Calculations with MACE-MPA-0 in MACE were made, one candidate at a time, to find which of 9 crystals that contain nitrogen had a shear modulus of 46 GPa within 4 GPa.

The candidates, with their formation energy from earlier calculations, were as follows.

| candidate | structure | formation energy (eV/atom) |
|---|---|---|
| TaCrN | P4/nmm | −0.81 |
| V3Mn3Ga2N2 | P-4m2 | −0.53 |
| B4PN3 | Cm | −0.53 |
| HfNbCN | P3m1 | −1.09 |
| HfTiN2 | P4/mmm | −1.78 |
| ZnSiN2 | P3m1 | −0.54 |
| Ge2PNO | Cc | −0.43 |
| Zr2Hf3TiN6 | C2/m | −1.77 |
| AlBPN | Pmc2_1 | −0.57 |

The candidates were ordered using earlier results for crystals that contain nitrogen: in those, a higher formation energy mostly meant a lower shear modulus.

For HfTiN2, the first candidate, the shear modulus came out as 137 GPa.

This was too high, so a crystal with a higher formation energy came next: AlBPN, whose formation energy was −0.57 eV/atom. It gave 44 GPa.

This was the crystal that was sought, and the search stopped after two runs.